## Selection of a crystal with a given maximum zone-centre phonon frequency without LO shift from crystals of three elements

Target: maximum zone-centre phonon frequency without LO shift of 536.1 cm⁻¹, tolerance 10.0 cm⁻¹. Candidates: 8 crystals of three elements. Method: PBEsol. Program: the unnamed code. Calculations are made one candidate at a time. The candidates and their mean nearest-neighbour distance, as obtained in earlier calculations:

```
candidate	mean nearest-neighbour distance (Å)
Li3PS4 (I-42m)	2.1941
Ti2Al5Mo (P4/mmm)	2.7374
CuRuW2 (I4/mmm)	2.6788
VAg3O4 (C2/c)	1.8950
CsPbBr3 (cubic perovskite)	3.1762
NaHgP (P4/nmm)	2.7846
HfRu2Si2 (I4/mmm)	2.4760
Ni3Sn2Bi2 (C2/m)	2.6262
```

Earlier results for crystals of three elements show that those with a larger mean nearest-neighbour distance mostly have a lower maximum zone-centre phonon frequency without LO shift. This guides the choice of candidates.

Starting with HfRu2Si2, the calculation yields a maximum zone-centre phonon frequency without LO shift of 520.5 cm⁻¹.

Since the value falls short of the target, the search moves to a smaller mean nearest-neighbour distance. Li3PS4, at 2.1941 Å, gives 529.2 cm⁻¹.

The search is complete: the crystal sought has been identified after two runs.